### Selecting from films that contain antimony by band gap

Among 9 films that contain antimony, the aim is a band gap of 0.855 eV within 0.060 eV. Candidates are calculated one after another with r2SCAN+D3(BJ)-ATM in the unnamed code. Known values of mean nearest-neighbour distance, from earlier calculations, are collected in the table below for all candidates.

| candidate | crystal structure | film | mean nearest-neighbour distance (Å) |
|---|---|---|---|
| Ga2BSbAs2(11-20) | P3m1 | 7.8 Å | 2.264 |
| AgSbS(100) | Pnma | 12.3 Å | 2.450 |
| Ga2SbP(11-20) | R3m | 4.1 Å | 2.371 |
| In4CdSb4S(11-20) | R3m | 6.8 Å | 2.718 |
| BSbO4(110) | I4_1/amd | 4.4 Å | 1.599 |
| Ga2SbAs(11-20) | P3m1 | 8.4 Å | 2.474 |
| AlInSbAs(11-20) | P3m1 | 10.9 Å | 2.536 |
| GaInSb2(100) | Pmn2_1 | 8.9 Å | 2.685 |
| RbSbF6(11-20) | R-3 | 3.9 Å | 2.000 |

Since earlier results for films that contain antimony show a smaller band gap mostly where the mean nearest-neighbour distance is larger, the candidates are chosen with this in mind.

1. For RbSbF6(11-20), the first candidate, the result is 6.675 eV.
2. The next candidate, In4CdSb4S(11-20), has a larger mean nearest-neighbour distance (2.718 Å), as the last result was too high. It gives 0.661 eV.
3. A straight line through the last two results puts the target at a mean nearest-neighbour distance of about 2.695 Å. Of the candidates left, GaInSb2(100) comes nearest (2.685 Å), and it gives 0.888 eV.

With this crystal found, the search is complete after three runs.